Worked example: a target gap between filled and empty levels among nitrogen-doped crystals

Which of these 11 nitrogen-doped crystals reaches a gap between filled and empty levels of 0.09 eV, within 0.02 eV? Candidates are calculated singly with PBEsol in the unnamed plane-wave code. Start from change in volume per atom, known for each candidate from earlier calculations.

| candidate | crystal structure | defect | change in volume (%) |
|---|---|---|---|
| ThO2 | I4/mmm | N-doped, −2% biaxial strain in the (001) plane, cell of 24 atoms | 0.416 |
| SrTiO3 | I4/mcm | N-doped, cell of 40 atoms | 0.559 |
| MgZn3O4 | Cm | N-doped, −2.4% biaxial strain in the (11-20) plane, cell of 32 atoms | 0.586 |
| GdTaO4 | C2/c | N-doped, cell of 24 atoms | 0.725 |
| Ni2SiO4 | spinel | N-doped, cell of 28 atoms | −0.328 |
| Ga5As3P2 | R3m | N-doped, cell of 40 atoms | −2.432 |
| Zr3GeO8 | Cmmm | N-doped, cell of 24 atoms | 0.966 |
| Li3AsO4 | Pmn2_1 | N-doped, cell of 32 atoms | 0.880 |
| CaFe2Si4O12 | C2 | N-doped, cell of 38 atoms | −2.257 |
| NbVO5 | Cc | N-doped, cell of 28 atoms | 0.573 |
| Al3GaO6 | Cm | N-doped, cell of 30 atoms | 0.892 |

Earlier results for nitrogen-doped crystals show change in volume per atom and gap between filled and empty levels mostly rising together: a larger change in volume per atom, a larger gap between filled and empty levels. The next candidate is chosen accordingly.

The search begins with N-doped SrTiO3, giving 0.00 eV. To bring the value up, we choose a larger change in volume per atom. N-doped Al3GaO6 has 0.892 % and gives 1.06 eV. A linear estimate places the target at about 0.587 % in change in volume per atom. Of the remaining crystals, N-doped MgZn3O4 (0.586 %) is nearest. Result: 0.10 eV. The search ends here: this crystal is the one sought, after three runs.